At what biaxial strain in the (0001) plane does the volume per atom of Se (P3_121) reach 25.3 Å³, within 0.1 Å³? Calculations with PBE+D3 in GPAW answer the question. Runs were possible at a fixed set of values, namely -2.25, -1.5, -0.75 and 0 %.

We start at 0 %. The result is 25.6 Å³.

A known effect guides the next step: stretching a crystal usually gives it more volume. The value so far is too high. So the search moves to −1.5 %. That run gives 25.0 Å³.

The last two runs define a straight line. It hits the target at roughly −0.75 %. At −0.75 %, the nearest setting, the value is 25.3 Å³.

It lies within the tolerance of the target. No further run is needed.

For reference, the following table collects each run from the text in its original order.

```
strain (%)  volume per atom (Å³)
0                           25.6
−1.5                        25.0
−0.75                       25.3
```